# Locating a prescribed density of states near the Fermi level among crystals that contain niobium

Question: which of the 12 crystals that contain niobium has a density of states near the Fermi level of 0.80 states/eV per atom, within 0.04 states/eV per atom? The density of states near the Fermi level is calculated with PBEsol in the unnamed plane-wave code, one candidate at a time. Values of volume per atom from earlier calculations are as follows.

| candidate | structure | volume per atom (Å³) |
|---|---|---|
| TiNbCo4 | F-43m | 11.978 |
| TiNbB | P3m1 | 14.042 |
| Nb3AlRu2 | P4/mmm | 15.949 |
| Ta2NbP3 | P-3m1 | 15.778 |
| Nb2Mo2CN3 | P3m1 | 10.306 |
| NbPtRu2 | P4/mmm | 14.528 |
| Nb4CN2 | I-4m2 | 11.907 |
| NbV2C | Cmcm | 11.591 |
| Nb3Al2Mo3 | R32 | 15.925 |
| Nb7W | I4/mmm | 17.225 |
| NbMo2CN2 | P-6m2 | 10.211 |
| TaNb3N4 | Imm2 | 10.438 |

Earlier results for crystals that contain niobium show that those with a larger volume per atom mostly have a higher density of states near the Fermi level. This guides the choice among the candidates. First candidate: Nb3Al2Mo3, with a density of states near the Fermi level of 0.95 states/eV per atom. Above the target, so the choice moves to a smaller volume per atom. NbPtRu2 (14.528 Å³) gives 0.79 states/eV per atom. This meets the target of 0.80 states/eV per atom, so the search ends with this crystal.